Here we search for the share of I replaced by Br that gives NaI (rock salt) a transverse speed of sound of 1.59 km/s, within 0.01 km/s, using PBEsol in Quantum ESPRESSO. The choice is limited to 0, 25, 50, 75 and 100 %, the only settings at which runs can be made.

We start at 75 % and get 1.80 km/s. This is above the target, but one point does not give a direction. A second run at 100 % gives 1.93 km/s.

Draw a straight line through the last two results: it hits the target near 35 %. The nearest setting we can use is 25 %, and it gives 1.62 km/s. The step helped but was too short. Continuing to 0 % gives 1.55 km/s. Neither 0 % nor 25 % lands within the tolerance, although their results lie on either side of 1.59 km/s. Of the two, 25 % comes closest, with 1.62 km/s. Linear interpolation suggests the target would be met at about 14 %.